# Minimum direct gap of Ba3ZrTi2O9 (P4mm) as a function of strain along [100] under uniaxial stress

For Ba3ZrTi2O9 (P4mm), the strain along [100] under uniaxial stress that gives a minimum direct gap of 1.969 eV within 0.006 eV is determined with PBEsol, using Quantum ESPRESSO 7.5. Only the settings -1.2, 0, +1.2 and +2.4 % are available for runs.

The search is started at 0 %, where 2.036 eV is obtained. A second run at +2.4 % is needed, because the first value is too high and one run gives no direction. It yields 1.965 eV. The result is close enough to 1.969 eV, so the search is ended. In total, two runs were made. An interpolation between the runs gives about +2.26 % for exactly 1.969 eV.